# Which of the crystals that contain iodine has the Debye temperature we are after?

In this exercise, we search 10 crystals that contain iodine for one with a Debye temperature of 186 K, to within 3 K. Each candidate is calculated separately with PET-MAD-S 1.6 in UPET. The table below lists the mean nearest-neighbour distance for each candidate, taken from earlier calculations.

| candidate | structure | mean nearest-neighbour distance (Å) |
|---|---|---|
| CsSnI2Br | P4/mmm | 3.2555 |
| TaCu3As2I2 | Cmm2 | 2.4614 |
| KAgI2 | P-3m1 | 3.1963 |
| Ba2HI2F | P-4m2 | 2.9974 |
| RbBaI3 | Pnma | 3.5049 |
| Cs2TiWI6 | P-3m1 | 3.0406 |
| Ca3AsI3 | Pm-3m | 3.1125 |
| Ag3SI | R3 | 2.6420 |
| CsGeI2Cl | P4/mmm | 3.0417 |
| LaSc2S4I | P4/mmm | 2.6169 |

Among crystals that contain iodine, earlier results show the Debye temperature mostly falling as the mean nearest-neighbour distance rises: a larger mean nearest-neighbour distance usually means a lower Debye temperature. This guides the search.

We start with RbBaI3. Its Debye temperature is 110 K.

The result is below the target. We therefore pick a crystal with a smaller mean nearest-neighbour distance, Ba2HI2F (2.9974 Å), and get 186 K.

We are within the tolerance now, so the search stops here with this crystal after two runs.